**Among crystals of space group Cm that contain phosphorus, one with the right bulk modulus**

The search covers 11 crystals of space group Cm that contain phosphorus, looking for one with a bulk modulus of 45.45 GPa, within 2.00 GPa. Each candidate is calculated separately with SevenNet-0 in SevenNet. The table shows the formation energy for every candidate, taken from earlier calculations.

```
candidate    formation energy (eV/atom)
Al6PN5                            -1.11
In4AsP3                           -0.22
AlGa4P4N                          -0.36
Al6Ga2SbP7                        -0.52
AlGa7SbP7                         -0.39
Ga4AsP3                           -0.41
Al4AsP3                           -0.61
Al4BP5                            -0.48
Al12SbAs2P9                       -0.57
Ga3InSb2AsP                       -0.20
AlGa5Sb5P                         -0.17
```

Among crystals of space group Cm that contain phosphorus, a higher formation energy has mostly gone with a lower bulk modulus in earlier results, and the search uses this to pick candidates.

The first candidate is Ga4AsP3, with a bulk modulus of 71.32 GPa. Since the result is too high, the search turns to AlGa5Sb5P, whose formation energy is higher at -0.17 eV/atom. Its result is 44.87 GPa. This crystal meets the target, and the search stops here.